Our task is to find the thickness of a film with (10-10) faces at which NbSiC2 (P6_3mc) has a mean nearest-neighbour distance of 1.8729 Å, within 0.0020 Å. We shall do this by running PET-MAD-S 1.6 calculations in UPET 0.3.1. Only the following settings are available for the runs: 5.5, 8.2, 11 and 13.7 Å.

A first run at 8.2 Å returns 1.9004 Å. This is above the target. To see which way to move, we need a second run, so we try 5.5 Å and get 1.8738 Å. This is within the tolerance, so the search ends here.